Screening crystals that contain arsenic for a crystal with a given effective electron mass

The question here is which of 10 crystals that contain arsenic has an effective electron mass of 0.139 mₑ, within 0.010 mₑ. The effective electron mass is calculated with LDA in GPAW, one candidate at a time.

The following table gives the minimum direct gap of the candidates, as found in earlier calculations.

```
candidate	minimum direct gap (eV)
GaAs (zinc blende)	0.5
Al3CuAs2Se2 (P-4m2)	1.0
In4AsP3 (I-42m)	0.4
Al3Ga4As7 (Cm)	1.1
GaB2As2P (P3m1)	1.3
InAsO4 (I4_1/a)	1.7
Al2InAsP2 (P3m1)	1.1
Al3CuAs2S2 (P-4m2)	1.2
Al2SbAs (P-4m2)	0.7
Al3CuAs2Te2 (P-4m2)	0.8
```

In earlier results for crystals that contain arsenic, the minimum direct gap and the effective electron mass mostly rise together, those with a larger minimum direct gap having a larger effective electron mass. We follow this trend in choosing. The search opens with InAsO4, whose effective electron mass is 0.210 mₑ. This is too high, so we turn to a crystal with a smaller minimum direct gap: GaB2As2P, with 1.3 eV. It gives 0.322 mₑ. With GaB2As2P the result moved away from the target, so the minimum direct gap does not account for everything. Since the result is too high, we move to Al2SbAs, whose minimum direct gap of 0.7 eV is smaller. Its result is 0.141 mₑ. This crystal is the one we were looking for, found after three runs.